# Finding a crystal with a chosen net spin moment per atom among crystals of space group Cmmm that contain platinum

We search 12 crystals of space group Cmmm that contain platinum for a net spin moment per atom of 1.592 μB, allowing 0.060 μB either way. One candidate at a time, the net spin moment per atom is calculated with PBEsol in GPAW 26.7.0. Here are the values of volume per atom for the candidates, known from earlier calculations.

```
candidate	volume per atom (Å³)
Mn2NiPt	13.3
Fe2NiPt	12.3
Fe9PtSn2	12.9
Ni3Pt	11.8
Fe2PdPt	13.4
CrPt5	14.6
MnPt5	14.7
Fe4Co5Pt	11.6
YNi2Pt3	15.8
Fe3Co4Pt	11.6
MnPt7	14.8
Co2NiPt	11.8
```

When choosing among crystals of space group Cmmm that contain platinum, it helps that a larger volume per atom has mostly gone with a smaller net spin moment per atom in earlier results for such crystals. We let this guide the search.

The first candidate is MnPt5, and its net spin moment per atom comes out at 0.747 μB.

The value lies below the target, so we turn to Fe9PtSn2, whose volume per atom of 12.9 Å³ is smaller. It comes out at 1.755 μB.

A straight line through the last two results puts the target at a volume per atom of about 13.2 Å³. Of the candidates left, Mn2NiPt comes nearest (13.3 Å³), and it gives 2.132 μB.

The result for Mn2NiPt moved away from the target, against the rule of thumb, so volume per atom is not all that matters. The search goes on. We are too high, which points to a crystal with a larger volume per atom. With 14.6 Å³, CrPt5 fits, and it gives 0.410 μB.

From a straight line through the previous two results, the target should sit at a volume per atom near 13.7 Å³. The best match left is Fe2PdPt, whose volume per atom is 13.4 Å³, and it gives 1.616 μB.

So this crystal is the one we were searching for, and we can stop here.